Our goal is a crystal with a lattice thermal conductivity at 300 K of 17 W/(m K), within 1 W/(m K), among 15 crystals of space group R-3m. With PET-OMAD-S in UPET 0.3.1, we calculate one candidate at a time until we find one. For every candidate the transverse speed of sound is known from earlier calculations, and the table below summarises these values.

```
candidate   transverse speed of sound (km/s)
Mg3ZnSn2O8                             3.880
LiAlO2                                 5.332
YSc2InN4                               4.382
Ba2PCl                                 1.950
Sc2AlInN4                              4.578
RbTlO2                                 1.902
Zn2GaIn3O8                             3.095
RbLuSe2                                2.034
YTlSe2                                 1.856
RbLuS2                                 2.075
MgZnO2                                 4.056
GaAlN2                                 5.227
ScAl2InN4                              5.023
K4ZnP2                                 2.018
RbLaSe2                                1.896
```

Earlier results for crystals of space group R-3m show that those with a higher transverse speed of sound mostly have a higher lattice thermal conductivity at 300 K, and we use this to guide the choice of candidates. Our first choice is RbLaSe2. Its lattice thermal conductivity at 300 K is 2 W/(m K). Because the value is below the target, we look for a higher transverse speed of sound and take LiAlO2 (5.332 km/s). Its result is 20 W/(m K). A straight line through the last two results puts the target at a transverse speed of sound of about 4.759 km/s. Nearest remaining: Sc2AlInN4 (4.578 km/s), which gives 9 W/(m K). A straight line through the last two results puts the target at a transverse speed of sound of about 5.126 km/s. Of the candidates left, GaAlN2 is closest, at 5.227 km/s. It gives 17 W/(m K). That makes this crystal the one sought, and no further candidates need to be checked.